Using GFN1-xTB in tblite 0.8.0, I vary the biaxial strain in the (100) plane until the mean nearest-neighbour distance of WSeS (Cm) is 2.447 Å to within 0.001 Å. The settings open to me are -1.6, -0.8, 0, +0.8 and +1.6 %, and nothing else.

At 0 % the result is 2.451 Å. The current value is too high, and stretching a crystal usually moves its atoms apart. That points me to -1.6 %, which came out at 2.442 Å. The linear estimate from the last two runs is about -0.71 %. I used -0.8 %, the closest setting, and got 2.447 Å. This is within tolerance, so the search ends after three runs.